At what biaxial strain in the (10-10) plane is the Fermi velocity of CoAuAs2 (P-3m1) equal to 3.94 ×10⁵ m/s, within 0.02 ×10⁵ m/s? We answer with PBE runs in GPAW. The search is restricted to -1.5, 0, +1.5 and +3 %, since no other settings can be run.

Start at +1.5 %: the result is 3.77 ×10⁵ m/s. This is too low, and one run cannot show which way to go, so a second run is made at +3 %. It gives 3.60 ×10⁵ m/s. By a straight line through the last two runs, the target lies at about 0.0 %. Running 0 %, the closest available, yields 3.94 ×10⁵ m/s. Close enough to 3.94 ×10⁵ m/s, within the tolerance. Done.

The complete sequence of runs is given in the table that follows.

```
strain (%),mean Fermi velocity (×10⁵ m/s)
1.5,3.77
3,3.60
0,3.94
```